# A search of crystals that contain tantalum for a prescribed longitudinal speed of sound

Calculations with PET-OMAD-S in UPET are used to find, among 8 crystals that contain tantalum, one with a longitudinal speed of sound of 4.93 km/s within 0.08 km/s. Each calculation treats a single candidate. Values of the mean nearest-neighbour distance are available for every candidate from prior calculations. They are given in the table.

```
candidate   structure  mean nearest-neighbour distance (Å)
ZrTa3Nb4N8       P3m1                                2.188
Hf2TaC3         P-3m1                                2.260
Ti4TaNbRu6       Amm2                                2.658
HfTiTaN3        P-3m1                                2.168
TaW6Mo           R-3m                                2.736
Ta6AlGeC4       P-6m2                                2.281
K2TaPO6         Fm-3m                                1.950
TaCu             R-3m                                2.760
```

The selection relies on a trend found earlier for crystals that contain tantalum: a larger mean nearest-neighbour distance mostly accompanies a lower longitudinal speed of sound.

K2TaPO6 is calculated first and gives 8.27 km/s. The result exceeds the target. The next candidate is therefore TaCu, whose mean nearest-neighbour distance is larger at 2.760 Å. Its result is 4.14 km/s. A straight line through the last two results places the target at a mean nearest-neighbour distance of about 2.605 Å. Of the remaining candidates, Ti4TaNbRu6 comes nearest (2.658 Å), and it gives 5.78 km/s. The last two results, connected by a straight line, point to a mean nearest-neighbour distance of about 2.711 Å. The next candidate is therefore TaW6Mo, whose mean nearest-neighbour distance of 2.736 Å is closest. Its result is 4.83 km/s. The four runs made did not yield the wanted crystal. Its mean nearest-neighbour distance is expected to lie between 2.658 Å and 2.736 Å, an estimate based on the results so far and on the rule that directed the search. Every untried candidate lies outside this interval. The closest value obtained was 4.83 km/s, for TaW6Mo.